The aim is to find the biaxial strain in the (0001) plane at which the mean nearest-neighbour distance of MgTe (wurtzite) reaches 2.811 Å, within 0.001 Å. This is determined with PET-OMat-S calculations in UPET. Runs are available at -1, -0.5, 0, +0.5 and +1 % and at no intermediate or further settings.

The first run, at 0 %, gives 2.818 Å.

Because stretching a crystal usually moves its atoms apart, a value that is too high indicates which side to search. The next setting was -0.5 %, and the result was 2.811 Å. Since this is close enough to 2.811 Å, the search is complete.